### Screening films with (11-20) faces for a desired surface energy

Calculations with SevenNet-l3i5 in SevenNet are used to find, among 10 films with (11-20) faces, a crystal with a surface energy of 0.44 J/m², within 0.10 J/m². The candidates are treated one at a time. Values of the mean nearest-neighbour distance, obtained in earlier calculations, are available for all candidates and are given below.

<table>
<tr><th>candidate</th><th>crystal structure</th><th>film</th><th>mean nearest-neighbour distance (Å)</th></tr>
<tr><td>MnCo(11-20)</td><td>WC type</td><td>8.5 Å</td><td>2.379</td></tr>
<tr><td>Ga2SbAs(11-20)</td><td>P3m1</td><td>6.3 Å</td><td>2.497</td></tr>
<tr><td>Nb3CN2(11-20)</td><td>P-6m2</td><td>4.5 Å</td><td>2.082</td></tr>
<tr><td>CrP(11-20)</td><td>NiAs type</td><td>6.0 Å</td><td>2.261</td></tr>
<tr><td>InAs(11-20)</td><td>wurtzite</td><td>4.4 Å</td><td>2.648</td></tr>
<tr><td>ZnCdTe2(11-20)</td><td>P3m1</td><td>4.5 Å</td><td>2.656</td></tr>
<tr><td>Sn2TeSe(11-20)</td><td>R-3m</td><td>4.3 Å</td><td>2.834</td></tr>
<tr><td>CrMoCN(11-20)</td><td>P3m1</td><td>5.6 Å</td><td>1.948</td></tr>
<tr><td>Zn2TeSe(11-20)</td><td>R3m</td><td>8.4 Å</td><td>2.490</td></tr>
<tr><td>HgCdTe2(11-20)</td><td>P3m1</td><td>6.9 Å</td><td>2.821</td></tr>
</table>

In selecting candidates, use is made of the observation, based on earlier results for films with (11-20) faces, that a larger mean nearest-neighbour distance is mostly associated with a lower surface energy.

The search begins with HgCdTe2(11-20), for which the calculation gives 0.11 J/m². To raise the result, a candidate with a smaller mean nearest-neighbour distance is selected, namely ZnCdTe2(11-20) (2.656 Å). It yields 0.12 J/m². The result is below the target, which points to a crystal with a smaller mean nearest-neighbour distance. For Ga2SbAs(11-20), with a mean nearest-neighbour distance of 2.497 Å, the value obtained is 0.41 J/m². This crystal is therefore the one that was sought, and the search ends after three runs.